To find out at which strain along [111] under uniaxial stress the band gap of MgO (rock salt) equals 8.204 eV within 0.009 eV, a series of GLLB-SC runs was made in GPAW. These calculations start from structures that were relaxed with r2SCAN beforehand. We only have calculations at 0, +0.5, +1 and +1.5 %, so those are the settings to choose from.

At 0 %, the first result is 8.398 eV. An extreme setting was tried first. The value there is too high. Only one direction is left open. Setting +1 % is run next. It yields 8.273 eV. A straight line through the last two runs reaches the target at about +1.55 %. The nearest available setting is +1.5 %, which gives 8.208 eV. That result is within the tolerance, which ends the search.